The question for CuAg2C3S3N3 (Cm) is at which biaxial strain in the (001) plane its volume per atom reaches 22.9 Å³, within 0.1 Å³. We answer it with HSE06 calculations in the unnamed plane-wave code. Keep in mind that the calculations can only be done at 0, +1.2, +2.4 and +3.6 %.

At +2.4 %, the first result is 22.4 Å³.

So far the result is too low. We know that stretching a crystal usually gives it more volume, so that points to +3.6 % as the next setting. It gives 22.8 Å³.

The search ends here, since this is within the tolerance. Total: two runs.